Selection of films with (11-20) faces that contain silicon by electron affinity

The question was which of 10 films with (11-20) faces that contain silicon had an electron affinity of 3.287 eV, within 0.050 eV. The electron affinity was calculated for one candidate at a time with LDA in VASP. The band gap of each candidate, known from earlier calculations, was as follows.

| candidate | crystal structure | film | band gap (eV) |
|---|---|---|---|
| Si3Ge2C(11-20) | P3m1 | 3.6 Å | 0.5 |
| SiGe2Sn(11-20) | P3m1 | 8.2 Å, H-capped | 1.2 |
| ZnSiN2(11-20) | R3m | 9.1 Å | 1.2 |
| Si3GeSnC3(11-20) | P3m1 | 6.7 Å | 0.4 |
| Si2Ge3Sn(11-20) | P3m1 | 6.0 Å, H-capped | 1.4 |
| Si3Ge3Sn2C2(11-20) | R3m | 3.7 Å | 0.2 |
| Si(11-20) | P6_3/mmc | 5.7 Å, H-capped | 2.0 |
| SiPbC2(11-20) | P3m1 | 5.1 Å | 0.3 |
| HfSiC2(11-20) | P3m1 | 5.0 Å | 0.4 |
| MgSiO3(11-20) | R-3 | 7.1 Å | 3.6 |

Among films with (11-20) faces that contain silicon, a larger band gap had mostly gone with a smaller electron affinity in earlier results. The choice was guided by this.

1. The first candidate was Si3Ge3Sn2C2(11-20), whose electron affinity came out as 4.556 eV.
2. The result was too high, so a crystal with a larger band gap was taken next: Si(11-20), whose band gap is 2.0 eV. It gave 3.303 eV.

The result for Si(11-20), 3.303 eV, met the target, so no further candidates were calculated.